**Which of the point defects in crystals that contain arsenic has the maximum gap near the Fermi level we want?**

In this exercise I search 8 point defects in crystals that contain arsenic for a maximum gap near the Fermi level of 1.0 eV, within 0.1 eV, calculating one candidate at a time with GFN1-xTB in tblite 0.8.0. Before starting, I list the change in volume per atom of the candidates, which earlier calculations have already provided.

```
candidate,crystal structure,defect,change in volume (%)
B6AsP5,Cm,"Se-doped, cell of 24 atoms",2.1
B3AsP2,Imm2,"Te-doped, cell of 30 atoms",1.7
BAs,I-4m2,"25% C, −0.8% biaxial strain in the (001) plane",-1.5
B2AsN,P-4m2,25% S,-0.3
GaB5As6,Cm,"Si-doped, cell of 36 atoms",-0.2
B3AsN2,Cm,"Be-doped, cell of 36 atoms",0.0
B3As2P,Imm2,"Ge-doped, cell of 30 atoms",0.8
B5As2P3,Imm2,"Se-doped, cell of 30 atoms",1.5
```

Earlier results for point defects in crystals that contain arsenic show that those with a larger change in volume per atom mostly have a larger maximum gap near the Fermi level. I use this to choose the next candidate.

1. I begin the search with Se-doped B5As2P3 and obtain 1.8 eV.
2. This is too high, so I take a crystal with a smaller change in volume per atom next: B2AsN with 25% S, whose change in volume per atom is -0.3 %. It gives 1.3 eV.
3. A straight line through the last two results puts the target at a change in volume per atom of about -1.4 %. Of the candidates left, BAs with 25% C comes nearest (-1.5 %), and it gives 1.0 eV.

So this crystal is the one I wanted, and I stop here.